To find the pressure at which Fe13Sn3 (Pm-3m) has a net spin moment per atom of 1.741 μB (within 0.006 μB), I ran PBE calculations in GPAW 26.7.0. All geometries come from an earlier relaxation with PBEsol. Calculations can only be done at 0, 2.5, 5 and 10 GPa.

I started at 0 GPa, which gives 1.753 μB. The opening run was at the limit of the settings and gave too high a value. All other settings are therefore on the same side, and 2.5 GPa came next. It returned 1.723 μB. Settings 0 GPa and 2.5 GPa are neighbours, and their results enclose 1.741 μB. Neither is close enough. The nearest result is 1.753 μB, from 0 GPa. Drawing a straight line between the two, the target would be reached near 1.0 GPa.